**Finding the strain along [010] under uniaxial stress that gives LiInBi8Te14 (P2/m) the wanted density**

At which strain along [010] under uniaxial stress does the density of LiInBi8Te14 (P2/m) reach 7.83 g/cm³, within 0.01 g/cm³? I ran PBE+D3(BJ) calculations in VASP to find out. The settings we could run are -4.5, -3, -1.5 and 0 %. Nothing in between was computed.

At 0 % the result is 7.68 g/cm³. The value so far is too low. Since stretching a crystal usually lowers its density, the next run goes to −1.5 %, which gives 7.73 g/cm³.

A linear estimate gives about −4.5 %. The closest available setting is −4.5 %, with 7.82 g/cm³. Done. At −4.5 % the result is 7.82 g/cm³, within range of 7.83 g/cm³, after three runs.